Objective: one of 10 crystals that contain tin with a formation energy of -2.70 eV/atom, to within 0.10 eV/atom. Method: MACE-MPA-0 in MACE, one candidate per run. Previously calculated volumes per atom for all candidates are as follows.

```
candidate         structure  volume per atom (Å³)
Zr3Si4SnS2O14            Pm                 12.93
Ge2Sn4Se3S3            P2/m                 24.72
Zr2SnPb3O9               Pm                 14.95
HfRuSn2O6             Fm-3m                 13.42
Na4SnO3                  Cc                 17.35
NiSn4                  Ccce                 23.30
Sr2ZrTi2SnPb2O12       I4mm                 13.56
SrSi2Sn2              P-3m1                 26.72
LaGdRu6Sn4           P6/mmm                 19.96
Ag3Au3Sn2             P-6m2                 19.60
```

For crystals that contain tin, a higher formation energy is mostly found together with a larger volume per atom, according to earlier results. Candidates are chosen accordingly. The first calculation, for HfRuSn2O6, yields -1.83 eV/atom. Since the result is too high, the next candidate has a smaller volume per atom. Zr3Si4SnS2O14, with 12.93 Å³, gives -2.64 eV/atom. This crystal meets the criterion. The search ends after two runs.